For La2AuPt (Amm2), we look for the share of La replaced by Sr giving a lattice parameter c of 11.3548 Å, accepting results within 0.0100 Å. The calculations use SevenNet-0 in SevenNet 0.13.0. Only the settings 0, 8.33, 12.5 and 25 % are available for runs in this workflow.

A first calculation at 25 % returns 11.1414 Å. With the first run at the limit of the range giving too low a value, the remaining settings all lie on one side of it. Of these, 12.5 % is taken next. The result is 11.2420 Å. The step was not large enough. Going on to 8.33 % gives 11.2710 Å. Still short of the target, although the direction was correct. A run further on, at 0 %, returns 11.3537 Å. The result is close enough to 11.3548 Å, and the search stops here after four runs.